Screening films with (010) faces that contain oxygen by surface energy

The question is which of these 9 films with (010) faces that contain oxygen has a surface energy of 1.263 J/m², within 0.030 J/m². The surface energy is calculated with PBE in CP2K, one candidate at a time. The table lists the mean nearest-neighbour distance for each candidate, as obtained in earlier calculations.

```
candidate,crystal structure,film,mean nearest-neighbour distance (Å)
SnSiO4(010),Cmmm,12.9 Å,1.87
ZrHfO4(010),Cmmm,10.4 Å,2.03
ZrTiO4(010),P2/c,11.0 Å,1.92
HfO2(010),Pca2_1,15.2 Å,2.05
NaCo2AgO4(010),C2/m,4.3 Å,1.95
TiGeO4(010),Cmmm,6.4 Å,1.86
TiO2(010),Pnma,3.7 Å,1.83
TiSiO4(010),Pmn2_1,9.0 Å,1.80
SiGeO4(010),P2_12_12,7.0 Å,1.72
```

Earlier results for films with (010) faces that contain oxygen show that those with a larger mean nearest-neighbour distance mostly have a higher surface energy. That guides the choice of the next candidate.

1. The first candidate is HfO2(010), with a surface energy of 1.952 J/m².
2. The result is above the target, so I moved to a crystal with a smaller mean nearest-neighbour distance, namely SnSiO4(010) at 1.87 Å. It gives 1.076 J/m².
3. From the last two results, the linear estimate is a mean nearest-neighbour distance of about 1.91 Å. Among those left, ZrTiO4(010) is nearest with 1.92 Å. It gives 1.425 J/m².

No hit this time. The computed values point to a mean nearest-neighbour distance between 1.87 Å and 1.92 Å for the crystal we are after, and no remaining candidate sits in that range. ZrTiO4(010) came closest with 1.425 J/m².